At which biaxial strain in the (110) plane does the strain normal to the plane of KNbO3 (P4mm) reach 0.6 %, within 0.1 %? Calculations with HSE06 in VASP 6.6.1 should answer this. Only a fixed set of settings can be run here: -2, -1, +1 and +2 %.

Run one is at +1 % and yields −0.6 %. We are too low at the moment. Since a crystal that is stretched in a plane usually gets thinner across it, −2 % is the sensible next step. It comes out at 1.3 %. Drawing a straight line through the last two results gives roughly −0.9 %. The nearest setting we can use is −1 %, and it gives 0.6 %. This meets the target, and we stop.